Among 13 crystals of space group P-4m2 that contain carbon, a crystal with a lattice parameter a of 3.6415 Å is sought, with a tolerance of 0.0200 Å. Each candidate is calculated in turn, using LDA in SIESTA 5.4.2.

The table below gives the known mean atomic mass for every candidate.

\begin{tabular}{lr}
\hline
candidate & mean atomic mass (u) \\
\hline
MoSiC2 & 37.0 \\
Si3C & 24.1 \\
SnPbC2 & 87.5 \\
SiPbC2 & 64.8 \\
Si2GeC & 35.2 \\
GePbC2 & 76.0 \\
Si7C & 26.1 \\
SiSnC2 & 42.7 \\
HfSiC2 & 57.6 \\
Ge3C & 57.5 \\
GeSiC2 & 31.2 \\
GeSn2C & 80.5 \\
SiC3 & 16.0 \\
\hline
\end{tabular}

Within crystals of space group P-4m2 that contain carbon, earlier results show a trend. Those whose mean atomic mass is higher mostly have a lattice parameter a that is larger. This trend guides which candidate is taken next.

The first candidate, HfSiC2, gives 3.2675 Å. Since the result is too low, SnPbC2 is chosen next for its higher mean atomic mass of 87.5 u. It yields 3.6395 Å. This value is within the tolerance. The search thus ends after two runs with this crystal.